Out of 12 crystals that contain boron, we wanted the one whose effective electron mass is 0.41 mₑ, give or take 0.02 mₑ. Each candidate was calculated in turn with PBE, using the unnamed code. The table below lists the band gap for each candidate, as known from earlier calculations.

```json
[
  {"candidate": "CaSnB2O6", "structure": "R-3", "band gap (eV)": 3.715},
  {"candidate": "Al2B3P2N3", "structure": "Cm", "band gap (eV)": 0.733},
  {"candidate": "YInB2N4", "structure": "Cm", "band gap (eV)": 0.686},
  {"candidate": "Al3GaB2N6", "structure": "Cm", "band gap (eV)": 3.949},
  {"candidate": "In3B2N5", "structure": "R3m", "band gap (eV)": 0.408},
  {"candidate": "AlGa3In3BN8", "structure": "Cm", "band gap (eV)": 0.679},
  {"candidate": "Al3BN4", "structure": "Cmc2_1", "band gap (eV)": 3.725},
  {"candidate": "B6As", "structure": "R-3m", "band gap (eV)": 2.650},
  {"candidate": "SrSnB2O6", "structure": "R-3", "band gap (eV)": 3.626},
  {"candidate": "GaB5Sb2As4", "structure": "Cm", "band gap (eV)": 0.329},
  {"candidate": "GaBP2", "structure": "P3m1", "band gap (eV)": 0.372},
  {"candidate": "ScAl2GaB2N6", "structure": "Cm", "band gap (eV)": 2.746}
]
```

Earlier results for crystals that contain boron show that those with a larger band gap mostly have a larger effective electron mass. That gives a sensible way to choose which candidate to try.

Starting with SrSnB2O6, the calculated effective electron mass is 0.66 mₑ.

The result is above the target. I therefore moved to a crystal with a smaller band gap, namely ScAl2GaB2N6 (2.746 eV), which gives 0.97 mₑ.

The rule of thumb did not hold for ScAl2GaB2N6, whose value moved away from the target. The band gap is only part of the picture, and the search goes on. Since the value is too high, we pick GaB5Sb2As4, whose band gap is smaller at 0.329 eV. The calculation gives 0.39 mₑ.

That is close enough to 0.41 mₑ, so the search stops with this crystal.